Selecting one of the crystals of space group Pm that contain nitrogen by its estimated Vickers hardness

This section describes how I searched 11 crystals of space group Pm that contain nitrogen for an estimated Vickers hardness of 21 GPa (within 1 GPa), computing the estimated Vickers hardness for each candidate in turn with PET-OMAD-S in UPET. The table below gives the volume per atom of every candidate, taken from earlier calculations.

```
candidate	volume per atom (Å³)
AlIn7N8	14.829
Al2GaBP2N2	13.207
Al3Ga2B3N8	8.839
Ga5InAs4N2	19.168
SiGe4SnN8	12.549
Si3Ge2SnN8	11.955
AlGaIn2N4	13.171
Si4GeSnN8	11.721
AlGa4In3N8	12.756
Si3GeSn2N8	12.627
Al2GaB5N8	7.680
```

Earlier results for crystals of space group Pm that contain nitrogen show that those with a larger volume per atom mostly have a lower estimated Vickers hardness. I used this to guide the choice of the next candidate.

Starting with Al2GaBP2N2, I obtain 11 GPa.

The value is below the target. Moving to a smaller volume per atom, I calculated Al3Ga2B3N8, whose volume per atom is 8.839 Å³, and found 21 GPa.

That is within the tolerance of the target, and I stopped the search at this crystal.